For La2AuIrSi2 (Imm2), which strain along [100] under uniaxial stress brings the density to 9.053 g/cm³? We accept a result within 0.008 g/cm³. Calculations are done with PET-OMAD-S, using UPET 0.3.1. Only -3, -1.5, 0, +1.5 and +3 % can be used as settings.

Starting at 0 % gives 9.090 g/cm³. The current result is too high. We know that stretching a crystal usually lowers its density. So we move to +3 %. The result there is 9.010 g/cm³. From the last two runs, a linear estimate gives about +1.4 %. The closest setting we can use is +1.5 %. This gives 9.048 g/cm³. The tolerance is met, and no further run is needed.

The table lists all runs described above, in the order they were made.

| strain (%) | density (g/cm³) |
|---|---|
| 0 | 9.090 |
| 3 | 9.010 |
| 1.5 | 9.048 |